Goal: find the share of Mo replaced by W at which the band gap of MoTeSe (R3m) is 1.286 eV, give or take 0.006 eV. The calculations are done with HSE06 in the unnamed plane-wave code. Before these calculations, all structures were relaxed with r2SCAN+D3(BJ). Runs can only be done at the following settings: 0, 33.3, 66.7 and 100 %.

Our first run is at 66.7 %, with a result of 1.272 eV. The value is too low, but one run does not show the direction. We try 100 % next and get 1.304 eV. This search finishes without a setting inside the tolerance. The closest result is 1.272 eV, from 66.7 %. The target of 1.286 eV falls between the results of the neighbouring settings 66.7 % and 100 %, and a straight-line estimate places it near 81 %.